For MgTe (P6_3mc), which pressure gives a lattice parameter c of 15.083 Å, within 0.030 Å? We answer this with calculations in SIESTA 5.4.2, using PBE. The choice of settings is limited to 0, 1.5, 3 and 4.5 GPa, and no further values can be calculated.

The search starts at 3 GPa. The result there is 14.698 Å. So far the result is too low. Given that pressure usually shortens the lattice parameters, the setting on the side indicated is 0 GPa, and it yields 15.072 Å. This is within the tolerance of the target, and the search is complete.